# Screening of crystals of four elements by volume per atom

The question addressed was which of 10 crystals of four elements would have a volume per atom of 11.8 Å³ with a tolerance of 0.4 Å³. Calculations with MACE-MPA-0 in MACE 0.3.16 were performed on one candidate at a time.

The table below gives the known mean atomic mass of each candidate.

| candidate | mean atomic mass (u) |
|---|---|
| YScGa2O6 (R3) | 36.93 |
| GaInSbAs (Cm) | 95.31 |
| InAgAuPd (R-3m) | 131.52 |
| Sr3Ti2NbO9 (P4/mmm) | 39.70 |
| Li2NbMnO4 (Imma) | 28.21 |
| SrZr2SnO6 (P4/mmm) | 48.48 |
| Al2Ga4As3P3 (P1) | 54.21 |
| YSc3GaN5 (I4mm) | 36.35 |
| KInSn2O6 (P4/mmm) | 48.73 |
| CuAgPdSn (Pmn2_1) | 99.14 |

In earlier results for crystals of four elements, crystals whose mean atomic mass was higher mostly also had a larger volume per atom. Candidates were chosen with this in mind.

1. InAgAuPd was calculated first, and its volume per atom was found to be 18.1 Å³.
2. The value lay above the target, so the search moved to a lower mean atomic mass. For CuAgPdSn, with 99.14 u, the calculation gave 16.6 Å³.
3. As the value exceeded the target, the next candidate was KInSn2O6, whose mean atomic mass was lower at 48.73 u. The result was 13.5 Å³.
4. Being too high, the result led to the choice of Sr3Ti2NbO9, a crystal with a lower mean atomic mass of 39.70 u, which yielded 12.8 Å³.
5. To lower the result, a candidate with a lower mean atomic mass was selected, namely YSc3GaN5 (36.35 u). It gave 12.0 Å³.

The value agreed with the target of 11.8 Å³, so this crystal was taken as the one sought.